## Selecting among crystals that contain silicon a crystal with a chosen band gap

Our question is which of 15 crystals that contain silicon has a band gap equal to 0.43 eV, within a tolerance of 0.07 eV. We answer it by calculating one candidate at a time, with revPBE in GPAW. To guide the search we use the mean atomic mass, which is known for each candidate and shown in the following table.

```
candidate     structure  mean atomic mass (u)
NbNiSi     half-Heusler                  59.9
SiC           NiAs type                  20.0
NiPtSi     half-Heusler                  94.0
Hf6AlSiC4         P-6m2                  97.8
SnSiO4            F-43m                  35.1
HfCd2SiO6            Cm                  52.7
HfTiSi4            Amm2                  56.4
Zn2SiGeP4           I-4                  44.4
CoSi          CsCl type                  43.5
Si5Ge6Sn          P-4m2                  57.9
SiC3              P-4m2                  16.0
Si3Ge             P-4m2                  39.2
Si6SnPb             R3m                  61.8
TiNiSi     half-Heusler                  44.9
SiC                P3m1                  20.0
```

To choose among the candidates, we can draw on earlier results for crystals that contain silicon. In these, crystals with a higher mean atomic mass mostly have a smaller band gap.

For the first run we choose SiC3, and obtain 1.34 eV.

The result exceeds the target. Following the rule of thumb, we move to a higher mean atomic mass and calculate Si3Ge, whose mean atomic mass is 39.2 u. The result is 0.45 eV.

The value of 0.45 eV for Si3Ge lies within the tolerance, so no further candidates need to be calculated. The search took two runs.